# Finding a target lattice parameter a for HfTi3O8 (Immm) by varying the share of Ti replaced by Sn

Here we search for the share of Ti replaced by Sn that gives HfTi3O8 (Immm) a lattice parameter a of 6.327 Å, with a tolerance of 0.020 Å, by running PBEsol calculations in GPAW. Runs are available at 0, 33.3, 66.7 and 100 % and at no other settings.

A first calculation at 33.3 % yields 6.164 Å. Since the value is too low and one run gives no direction, we probe at 0 %. This gives 6.039 Å. Drawing a straight line through the last two results, we expect the target near 77 %. We run at 66.7 %, the closest setting we can use, and get 6.322 Å. That is within the tolerance, and no further runs are needed.